The target was a mean nearest-neighbour distance of 2.7198 Å for Y2Te2O (P-6m2), with a tolerance of 0.0008 Å, and the setting to find was the strain along [0001] under uniaxial stress. All runs used SevenNet-0+D3(BJ) in SevenNet. Only the settings -2, -1, 0, +1 and +2 % were available for runs, so I could not check anything in between.

I started at 0 %, which gave 2.7134 Å. With the result too low, I used the fact that stretching a crystal usually moves its atoms apart to pick the side of the next step. +2 % gave 2.7221 Å. Since the target fell between the values at 0 % and +2 %, I tried +1 %, which lies in between. That gave 2.7180 Å. The search ended without a match. 2.7198 Å lay between the results for the neighbouring settings +1 % and +2 %, yet both missed it by more than the tolerance. I reported +1 %, which gave 2.7180 Å, as the closest. Linear interpolation between the two put the target at roughly +1.4 %.